The goal is a density of states near the Fermi level of 0.248 states/eV per atom, within 0.004 states/eV per atom, and the candidates are 9 crystals of space group C222. Calculations with LDA in GPAW are done for one candidate at a time. The calculations were performed on crystal structures previously relaxed with PBEsol.

The table below lists the mean atomic mass of each candidate, which is already known.

| candidate | mean atomic mass (u) |
|---|---|
| NbW2Si6 | 69.9 |
| NiAuSn8 | 120.5 |
| Pd2SiGe | 78.4 |
| Ta2NbSi6 | 69.3 |
| AuPdBi4Sb4 | 162.6 |
| AgAuSn8 | 125.5 |
| CdNiSn8 | 112.1 |
| AlPd2Ge | 78.1 |
| SiGePb2 | 128.8 |

Earlier results for crystals of space group C222 show that those with a higher mean atomic mass mostly have a higher density of states near the Fermi level. This guides the choice of candidates. A first calculation for SiGePb2 gives a density of states near the Fermi level of 0.484 states/eV per atom. The result is above the target. We therefore move to a crystal with a lower mean atomic mass, namely NbW2Si6 (69.9 u), which gives 0.248 states/eV per atom. This crystal meets the requirement, and the search ends here.